# Tuning the mean nearest-neighbour distance of BaPb3 (R-3m) by strain along [0001] under uniaxial stress

The aim is to find the strain along [0001] under uniaxial stress at which BaPb3 (R-3m) has a mean nearest-neighbour distance of 3.334 Å, to within 0.001 Å. The runs use LDA in VASP. We can only run the calculations at -2, -1, 0, +1 and +2 %.

We start at 0 % and get 3.331 Å. Our value is too low, and stretching a crystal usually moves its atoms apart. The search therefore moves to +1 %, where we get 3.336 Å. Neither 0 % nor +1 % gives a result within the tolerance, although the target of 3.334 Å lies between them and they are neighbours. The better of the two is +1 % with 3.336 Å. A straight line through both results crosses the target near +0.6 %.